Finding a crystal with a chosen volume per atom among crystals that contain niobium

We look for a volume per atom of 16.52 Å³, within 0.20 Å³, among 8 crystals that contain niobium. The candidates are calculated one after the other with vdW-DF-cx, run in VASP 6.6.1. The mean atomic mass of every candidate is known beforehand and is shown below.

```json
[
  {"candidate": "NbAu3Se4", "structure": "P-43m", "mean atomic mass (u)": 125},
  {"candidate": "Nb2Pd", "structure": "P4/nmm", "mean atomic mass (u)": 97},
  {"candidate": "NbC", "structure": "rock salt", "mean atomic mass (u)": 52},
  {"candidate": "NbN", "structure": "WC type", "mean atomic mass (u)": 53},
  {"candidate": "BaNbO3", "structure": "cubic perovskite", "mean atomic mass (u)": 56},
  {"candidate": "TaNbAl10", "structure": "P312", "mean atomic mass (u)": 45},
  {"candidate": "NbRu", "structure": "CsCl type", "mean atomic mass (u)": 97},
  {"candidate": "Zr2HfNbN4", "structure": "P-6m2", "mean atomic mass (u)": 64}
]
```

Among crystals that contain niobium, a higher mean atomic mass has mostly gone with a larger volume per atom in earlier results. This helps us decide which candidate to try. The search opens with Zr2HfNbN4, whose volume per atom turns out to be 11.39 Å³. Too low. To bring the value up, we move to a higher mean atomic mass. The next candidate is Nb2Pd with 97 u, and it gives 16.64 Å³. This is within the tolerance of the target, so this crystal is the one we were looking for.